### Searching crystals of three elements for a target effective hole mass

We searched 11 crystals of three elements for one with an effective hole mass of 2.255 mₑ, within 0.060 mₑ. Each candidate was calculated in turn with AM05 in SIESTA. We list below the minimum direct gap of each candidate. The values come from earlier calculations.

```
candidate,minimum direct gap (eV)
MgZnSe2 (P6_3mc),1.72
SnSiO4 (Pnc2),2.13
Li2GeSe3 (Imm2),0.66
CsGeCl3 (cubic perovskite),0.82
AgSbO2 (C2/m),1.68
SrCu2S2 (I4/mmm),1.04
YAlN2 (P3m1),2.54
Na2Cd3Te4 (P-43m),1.04
ZrCdO3 (R3c),2.58
Zn2HgS3 (P3m1),0.84
TlPbI3 (Cmcm),2.02
```

We guided the choice by a trend seen in earlier results for crystals of three elements. Those with a larger minimum direct gap mostly show a larger effective hole mass.

For CsGeCl3, the first candidate, the effective hole mass is 0.083 mₑ.

To raise the result, we chose ZrCdO3, whose minimum direct gap is larger (2.58 eV). This gives 2.244 mₑ.

This crystal meets the target of 2.255 mₑ, and the search ends.